# Screening crystals of space group R32 by maximum zone-centre phonon frequency without LO shift

Here the search runs over crystals, not settings: 8 crystals of space group R32, each calculated in turn with PET-OMat-S in UPET 0.3.1, until one has a maximum zone-centre phonon frequency without LO shift of 278.3 cm⁻¹ within 20.0 cm⁻¹.

The table below lists the volume per atom of every candidate, taken from earlier calculations.

\begin{tabular}{lr}
\hline
candidate & volume per atom (Å³) \\
\hline
LaAl2FeO6 & 10.5 \\
VFeO3 & 10.6 \\
Ru5Mo3 & 14.8 \\
LaTiAl2O6 & 10.5 \\
Cr3Mo3Ge2 & 13.7 \\
Nb5Mo3 & 17.7 \\
Co3Au3O8 & 12.5 \\
LiAgOs2O6 & 11.0 \\
\hline
\end{tabular}

Earlier results show a rule for crystals of space group R32: if the volume per atom is larger, the maximum zone-centre phonon frequency without LO shift is mostly lower. The choice follows this rule.

Starting with Nb5Mo3, we get a maximum zone-centre phonon frequency without LO shift of 254.1 cm⁻¹. The result is below the target, so we move to a smaller volume per atom. The crystal Ru5Mo3, at 14.8 Å³, gives 261.1 cm⁻¹. This is the crystal we were looking for.